Which of 12 films with (001) faces has an ionisation energy of 8.1 eV, within 0.1 eV? The ionisation energy is calculated with PBEsol in VASP, one candidate at a time. For each candidate, the mean nearest-neighbour distance is known from earlier calculations:

| candidate | crystal structure | film | mean nearest-neighbour distance (Å) |
|---|---|---|---|
| SiO2(001) | P4_32_12 | 8.8 Å | 1.592 |
| BaTiAg2Se4(001) | I222 | 12.6 Å | 2.550 |
| ZrGeO4(001) | I4_1/a | 10.5 Å | 1.835 |
| MgSiO3(001) | C2/m | 16.5 Å | 1.699 |
| Ba2ZnO3(001) | C2/c | 18.7 Å | 2.170 |
| ZrO2(001) | P2_1/c | 5.2 Å | 1.986 |
| GaInO3(001) | C2/m | 11.8 Å | 1.896 |
| Ta2VN5(001) | – | 10 Å, V at the surface | 1.906 |
| SnS2(001) | Fd-3m | 10.4 Å | 2.521 |
| MnWO4(001) | P2/c | 10.0 Å | 1.862 |
| Hf2SO3(001) | – | 10 Å, S at the surface | 2.114 |
| LuN(001) | rock salt | 11.7 Å | 2.286 |

Earlier results for films with (001) faces show that those with a larger mean nearest-neighbour distance mostly have a lower ionisation energy. This trend guided the choice of candidates.

ZrO2(001) comes first and gives an ionisation energy of 7.1 eV. With the value too low, the next candidate is MgSiO3(001), with a smaller mean nearest-neighbour distance (1.699 Å). It yields 6.1 eV. The result for MgSiO3(001) moved away from the target, against the rule of thumb. So the mean nearest-neighbour distance is not all that counts, and the search goes on. With the value too low, the next candidate is SiO2(001), with a smaller mean nearest-neighbour distance (1.592 Å). It yields 8.1 eV. This crystal meets the target of 8.1 eV, so the search stops here.